Which of 9 crystals of four elements has a mean nearest-neighbour distance of 1.6273 Å, within 0.0500 Å? To answer this, I calculated the mean nearest-neighbour distance of one candidate after another with rev-vdW-DF2 in VASP 6.6.1.

The table below gives the known mean atomic mass for every candidate.

| candidate | structure | mean atomic mass (u) |
|---|---|---|
| HfSnSe2S2 | P3m1 | 86.5 |
| GaInBN3 | P6_3/m | 39.6 |
| TiMoSe2S2 | P-6m2 | 61.0 |
| Pt3Te2Se2S2 | P3m1 | 118.1 |
| NbTlTe2Se2 | P-6m2 | 118.4 |
| CrCoS2Br2 | Pmm2 | 55.8 |
| CoC2S2N2 | C2/m | 25.0 |
| GeSnSb4Te8 | C2/m | 121.4 |
| Ta2W2Te7S | Cm | 137.9 |

To choose among the candidates, I relied on earlier results for crystals of four elements: in these, the mean nearest-neighbour distance is mostly larger where the mean atomic mass is higher. The mean nearest-neighbour distance of CrCoS2Br2, the first candidate, is 2.3475 Å. Since the result exceeds the target, the next candidate has a lower mean atomic mass. I took CoC2S2N2 (25.0 u) and obtained 1.4061 Å. Drawing a straight line through the two most recent results gives a mean atomic mass of roughly 32.2 u. I therefore calculated GaInBN3 (39.6 u), the nearest candidate left, and obtained 1.6280 Å. This crystal is therefore the one I was looking for.